## Selecting from crystals of space group Amm2 that contain phosphorus by target band gap

This brief searches 11 crystals of space group Amm2 that contain phosphorus for a band gap of 0.633 eV within 0.050 eV. Candidates are calculated one by one with PBE in FLEUR. Before the calculations, the structures were relaxed using PBEsol. The mean atomic mass of each candidate is already known and is listed below.

\begin{tabular}{lr}
\hline
candidate & mean atomic mass (u) \\
\hline
Al4As3P & 45 \\
Ga4AsP3 & 56 \\
Mn2FeCo3P3 & 48 \\
GaIn3P4 & 67 \\
GaIn3Sb2P2 & 90 \\
Ba2Na3SrP3 & 58 \\
Al2Ga2AsP3 & 45 \\
W3Mo3B2P2 & 92 \\
Al4AsP3 & 34 \\
Al2In2SbP3 & 62 \\
Ta3W3B2P2 & 118 \\
\hline
\end{tabular}

Earlier results suggest that, within crystals of space group Amm2 that contain phosphorus, the band gap is mostly smaller where the mean atomic mass is higher. This informs the next choice.

First comes Ba2Na3SrP3. Its band gap is 1.073 eV. Above target. Next is GaIn3P4, whose mean atomic mass is higher, at 67 u. It returns 0.632 eV. Close enough to 0.633 eV, so this crystal is the one looked for.